**Determining the biaxial strain in the (010) plane that yields a target volume per atom in Ni3PtSi3Ge (Pm)**

The aim is to determine the biaxial strain in the (010) plane at which the volume per atom of Ni3PtSi3Ge (Pm) reaches 13.40 Å³ to within 0.01 Å³. The question is addressed through calculations with PET-OMat-S in UPET 0.3.1. Runs were possible at -1, 0, +1 and +2 % only, and the discussion below is confined to these settings.

The search begins at 0 %, where the result is 13.36 Å³.

At +1 %, the calculation gives 13.40 Å³. This setting was selected because the preceding value was too low and because stretching a crystal usually gives it more volume. With this result, the target of 13.40 Å³ is met within the tolerance, and the search concludes after two runs.